## Finding the biaxial strain in the (001) plane that gives Al2RhIr (P4/mmm) the wanted density

This search looks for the biaxial strain in the (001) plane that brings the density of Al2RhIr (P4/mmm) to 11.04 g/cm³, within 0.02 g/cm³, using PBEsol in VASP. Runs are possible only at -1, 0, +1 and +2 %.

At 0 % the result is 10.94 g/cm³.

Next run: -1 %, chosen because the value is too low and stretching a crystal usually lowers its density. It gives 11.04 g/cm³. Close enough to 11.04 g/cm³, and the search stops here.